Locating a target ionisation energy among films that contain indium

The question is which of 12 films that contain indium has an ionisation energy of 5.6 eV, within 0.1 eV. The ionisation energy is calculated with WC in SIESTA, one candidate at a time. The calculations start from structures relaxed earlier with PBEsol. The band gap of each candidate, known from earlier calculations, is listed below.

| candidate | crystal structure | film | band gap (eV) |
|---|---|---|---|
| Al3Ga2InAs6(010) | Cm | 18.3 Å | 0.879 |
| La2ScInO6(010) | P2_1/c | 8.8 Å | 2.851 |
| In2AsN(110) | – | 9 Å, N at the surface | 0.208 |
| In3SbAsP(010) | Cm | 6.5 Å | 0.364 |
| In2PN(110) | Pmc2_1 | 13.3 Å | 0.545 |
| AlIn2As3(010) | Imm2 | 18.9 Å | 0.846 |
| Sc2InN3(001) | Immm | 19.2 Å | 0.459 |
| ScInN2(10-10) | R-3m | 3.7 Å | 0.513 |
| InTe(101) | I4/mcm | 5.4 Å | 0.556 |
| GaIn4As5(11-20) | R3m | 4.2 Å | 1.629 |
| GaIn4Sb5(100) | Imm2 | 4.6 Å | 1.137 |
| Ga3InC3(11-20) | P-6m2 | 3.4 Å | 0.519 |

Among films that contain indium, a larger band gap has mostly come with a higher ionisation energy in earlier results, which guides the selection.

Starting with Ga3InC3(11-20), the result is 4.5 eV. The result is too low, which points to a larger band gap. The next candidate is therefore GaIn4As5(11-20), with a band gap of 1.629 eV, and it gives 5.1 eV. Drawn through the last two results, a straight line meets the target at a band gap of about 2.554 eV. Nearest among those left is La2ScInO6(010), at 2.851 eV. It yields 5.6 eV. The search ends with La2ScInO6(010), whose value of 5.6 eV meets the target, after three runs.